We have been working through 9 films that contain oxygen to find one with an electron affinity of 1.125 eV, within 0.100 eV, by calculating the electron affinity of each candidate in turn with HSE06@PBE in GPAW. All calculations start from structures that had previously been relaxed with LDA.

The table below lists the band gap of the candidates, taken from calculations carried out earlier.

```
candidate,crystal structure,film,band gap (eV)
Zr2TeSO2(100),P2_1,5.8 Å,2.028
CaZrO3(11-20),P3m1,5.3 Å,4.921
Ag2O(111),Pn-3m,10.7 Å,1.426
Al2GaInO6(10-10),P-3m1,8.2 Å,3.406
BaCO3(001),Pnma,17.7 Å,4.943
Li2HfO3(100),C2/m,14.0 Å,6.033
Ba2SnO4(001),I4/mmm,6.6 Å,3.829
GaInO3(0001),R-3,4.7 Å,2.984
CaHfO2F2(11-20),R3m,7.3 Å,6.239
```

Among films that contain oxygen, a larger band gap has generally gone together with a smaller electron affinity in earlier results, so the search was steered accordingly.

A first calculation, for GaInO3(0001), yielded an electron affinity of 3.522 eV.

That was higher than wanted, so the search continued with Li2HfO3(100), which has a larger band gap at 6.033 eV. Its result was 1.126 eV.

This is the crystal that was sought, so the search ended here after two runs.